What we set out to find was the strain along [100] under uniaxial stress that brought the density of Al2CuAg (P4mm) to 6.278 g/cm³ within 0.005 g/cm³, using PBEsol calculations in VASP. Only the settings -3, -1.5, 0, +1.5 and +3 % are admissible for the calculations.

We opened with a run at 0 %. It returned 6.298 g/cm³. At this point the value was too high. We knew that stretching a crystal usually lowers its density, so we moved to +1.5 %, which gave 6.276 g/cm³. So we had hit the target within the tolerance and stopped. Interpolating between the runs, we found that exactly 6.278 g/cm³ would have been reached at about +1.36 %.